We look for a crystal with a formation energy of -0.8207 eV/atom, within 0.1000 eV/atom, among 11 crystals of space group R-3. Each candidate is calculated separately with PET-MAD-S 1.6, using UPET 0.3.1. The mean atomic mass of each candidate is known beforehand and appears in the table below.

| candidate | mean atomic mass (u) |
|---|---|
| Al6Ru | 37.57 |
| LiBiF6 | 41.24 |
| TiZnI6 | 109.33 |
| TiZnF6 | 28.40 |
| Zr3CN | 59.94 |
| TiZnCl6 | 40.74 |
| CuAg5Sn6 | 109.60 |
| MgHfF6 | 39.60 |
| NbGaBr6 | 80.26 |
| CuAuSn2 | 124.48 |
| CsNbF6 | 42.48 |

Among crystals of space group R-3, a higher mean atomic mass has mostly gone together with a higher formation energy in earlier results, and the search uses this as a guide.

For MgHfF6, the first candidate, the result is -4.0097 eV/atom. To raise the value toward the target, we move to a higher mean atomic mass with CuAuSn2, whose mean atomic mass is 124.48 u. Its result is -0.0478 eV/atom. Joining the last two results with a straight line points to a mean atomic mass of about 107.92 u. Among those still untried, TiZnI6 (109.33 u) is nearest, and its result is -0.8433 eV/atom. The result falls within the tolerance, so this crystal is the one sought, found after three runs.